Which of 12 crystals that contain copper has an elastic constant C12 of 45.2 GPa, within 4.0 GPa? The elastic constant C12 is calculated with PET-MAD-S 1.6 in UPET 0.3.1, one candidate at a time.

Here are the formation energies of all candidates, taken from earlier calculations.

```
candidate,structure,formation energy (eV/atom)
Na2CuSbI6,P4/m,-0.77
TiAl2Cu,P4/mmm,-0.36
BaGaCuF6,P312,-2.95
Cu2HgPbTe4,I-42m,-0.16
InCuSe2,P3m1,-0.49
YVCu2Si4,P4mm,-0.32
YCu,CsCl type,-0.23
AlCu2Ru,P-3m1,0.10
Nb2CuAuSi4,P-4m2,-0.36
Ta4Cu3,P6/mmm,0.02
CuAgBr2,R3m,-0.45
BaCu2AsP,I4mm,-0.64
```

The choice is guided by a trend seen earlier for crystals that contain copper. Those with a higher formation energy mostly show a higher elastic constant C12.

Candidate 1 is TiAl2Cu. The calculation gives 54.3 GPa.

Since the value lies above the target, we take InCuSe2, whose formation energy is lower at −0.49 eV/atom. Its result is 47.6 GPa.

The result is within the tolerance. This is the crystal we were searching for.